At which strain along [0001] under uniaxial stress does ZrSi3GeSnN8 (R3m) attain a minimum direct gap of 0.815 eV, within 0.010 eV? The question was addressed by a series of PBEsol calculations in VASP 6.6.1. Runs can be carried out at -1.2, 0, +1.2 and +2.4 % and at no other settings.

Starting at 0 % gave 0.998 eV. Being above the target, this value calls for a second run to show which way to go. At +2.4 %, 0.809 eV was obtained. The required value of 0.815 eV is reproduced within the tolerance. No further settings were tried.